We search for the biaxial strain in the (0001) plane that brings the density of TiSiC2 (P6_3mc) to 3.39 g/cm³ ± 0.01 g/cm³, using PET-MAD-S 1.6 in UPET. The accessible settings are limited to -1.5, 0, +1.5 and +3 %.

At 0 %, the first calculation yields 3.55 g/cm³.

The current value is too high. It is known that stretching a crystal usually lowers its density. Accordingly, +3 % comes next and yields 3.39 g/cm³. That matches the target of 3.39 g/cm³ within the tolerance, and the search stops here.